A target lattice parameter a among crystals of the CsCl type

This section looks for a crystal among 11 crystals of the CsCl type whose lattice parameter a is 3.0460 Å, within 0.0400 Å. Candidates are calculated one after another with PBE+D3(BJ) in VASP 6.6.1. Below, each candidate is shown with its mean atomic mass, which is available in advance.

```
candidate  mean atomic mass (u)
ScPt                      120.0
TiRu                       74.5
TaTe                      154.3
PbTe                      167.4
PbS                       119.6
TiCo                       53.4
GaCo                       64.3
HfPd                      142.5
CsBr                      106.4
GaF                        44.4
PbSe                      143.1
```

Among crystals of the CsCl type, a higher mean atomic mass has mostly gone with a larger lattice parameter a in earlier results, and the search uses this as a guide. A first calculation for PbSe yields a lattice parameter a of 3.7229 Å. Too high. The search turns to TiRu, whose mean atomic mass of 74.5 u is lower, and finds 3.0458 Å. Here the search is complete. This is the crystal that matches 3.0460 Å.